The minimum direct gap of InTlTe2 (I4/mcm) should reach 1.049 eV, within 0.010 eV. The biaxial strain in the (100) plane needed for this is found by r2SCAN calculations in VASP. Only the settings -3, -2, -1 and 0 % are accessible to the calculations.

A first run at -1 % gives 1.022 eV. The value is too low. With a single run the direction is unclear, so a second run is made at 0 %. It gives 1.070 eV. Settings -1 % and 0 % are neighbours, and their results lie on either side of the target, 1.049 eV. Neither is within tolerance, so no setting qualifies. The closest result is 1.070 eV, for 0 %, and a straight line between the two reaches the target at about -0.4 %.